A target Debye temperature among crystals of four elements

The search covers 10 crystals of four elements. For each candidate, LAMMPS calculates the Debye temperature with EAM. The target is 304.9 K, with a tolerance of 4.0 K. Earlier calculations provide the starting data. The table lists the volume per atom for each candidate.

```
candidate     structure  volume per atom (Å³)
FeCo3Ni3Pd        P-4m2                11.655
Fe4NiCu2Pt         Amm2                11.694
NiCuAgPd             Cm                14.031
Fe2Co2Ni3Pd        Pmm2                11.744
Fe3NiPdPt          Amm2                12.396
Al2Ni2Cu3Ag3         Pm                14.513
CoNiPd2Pt2         P4mm                13.528
Co4Ni8PdPt         P2/m                11.620
Fe2Ni4CuPt         P2/m                11.441
CoNi4Pd2Pt         P4mm                12.325
```

In earlier results for crystals of four elements, the volume per atom and the Debye temperature mostly move in opposite directions. Candidates with a larger volume per atom are therefore expected to have a lower Debye temperature. This guides the choice.

The first calculation is for CoNiPd2Pt2. The Debye temperature is 290.9 K.

The value falls short of the target. A crystal with a smaller volume per atom is chosen next: Fe3NiPdPt, at 12.396 Å³. It gives 294.8 K.

The target is higher than this result. The next choice is Fe2Co2Ni3Pd, whose volume per atom is smaller, at 11.744 Å³. It gives 360.7 K.

A straight line through the last two results puts the target at a volume per atom of about 12.296 Å³. Among the remaining candidates, CoNi4Pd2Pt comes nearest, at 12.325 Å³. It gives 327.9 K.

The interval for the wanted volume per atom is now bounded by 12.325 Å³ and 12.396 Å³. This interval follows from the results so far and the search rule. No untried candidate lies inside it, so the search ends here. In total, four runs were made. The nearest value came from Fe3NiPdPt, at 294.8 K.